Calculations with EAM in LAMMPS are used to determine the shear strain between [001] and [110] at which the mean nearest-neighbour distance of TaCo3 (Cu3Au type) comes to 2.579 Å, within a tolerance of 0.001 Å. In answering it, we can draw only on calculations at 0, +0.75, +1.5 and +2.25 %, the settings at which runs are possible.

The search opens with a run at 0 %, and the result is 2.593 Å.

With the first setting at the end of the range giving a value that is too high, there is only one direction left in which to look. The search therefore continues with +0.75 %, which yields 2.586 Å.

A straight line through the last two runs reaches the target at about +1.50 %. The nearest available setting is +1.5 %, and there the result is 2.580 Å.

The result is close enough to the target value of 2.579 Å to fall within the tolerance, and the search is complete after three runs.